Choice of the pressure for a wanted volume per atom in Ca2VN3 (C2/c)

The volume per atom of Ca2VN3 (C2/c) is to be brought to 13.34 Å³, within 0.05 Å³. The required pressure is found by runs with PBEsol, done in Quantum ESPRESSO 7.5. Only the settings 0, 2, 4 and 6 GPa are available for runs.

The first run is made at 0 GPa. It gives 13.69 Å³. 2 GPa is chosen next. The reason is that the current value is too high and pressure lowers the volume per atom. The run at 2 GPa gives 13.44 Å³. Moving on in the same direction, 4 GPa is tried. It gives 13.21 Å³. No setting meets the tolerance. The target of 13.34 Å³ lies between the results of 2 GPa and 4 GPa, which are neighbours among the available settings. Neither result is close enough. The nearest is obtained with 2 GPa, at 13.44 Å³. A straight line between the two results reaches the target at about 2.9 GPa.